At which biaxial strain in the (0001) plane does the in-plane stress of MgPb2Se3 (P-3m1) reach -2.3 GPa, within 0.2 GPa? Calculations with r2SCAN in GPAW should answer this. The choice is limited to -2.4, -1.2, +1.2 and +2.4 %. Settings in between can't be run.

We start at -1.2 % and get -1.1 GPa. The value so far is too high. Since more stretching needs more tensile stress, the next setting to try is -2.4 %. It gives -2.2 GPa. So the setting is -2.4 %, giving -2.2 GPa against a target of -2.3 GPa. In total the search took two runs.